Here the search runs over 10 crystals that contain silicon. The aim is a minimum direct gap of 4.164 eV, within 0.100 eV, and each candidate is calculated separately with PBEsol in CP2K.

Previous calculations provide the mean nearest-neighbour distance for all candidates. They are shown in the table that follows.

```
candidate  structure  mean nearest-neighbour distance (Å)
TiSiN2O           Cc                               1.7148
KSiAsO           R3m                               2.0485
ZrSi2C3       P6_3mc                               1.9404
HgSiH2O4      Pmc2_1                               1.4044
NiSi3P4        I-42m                               2.1930
Hf3SiO8         C2/m                               1.9114
Hf3Si3N8         P-6                               1.8296
SiSn        P6_3/mmc                               2.4882
ScInSi2O7         C2                               1.7259
TiSiGeO6          P2                               1.6912
```

Earlier results for crystals that contain silicon show that those with a larger mean nearest-neighbour distance mostly have a smaller minimum direct gap. This guides the choice of the next candidate.

The search starts with SiSn. Its minimum direct gap is 0.241 eV. To bring the value up, we move to a smaller mean nearest-neighbour distance and take TiSiGeO6, at 1.6912 Å. The calculation gives 4.204 eV. With this, the crystal that matches the target of 4.164 eV has been found.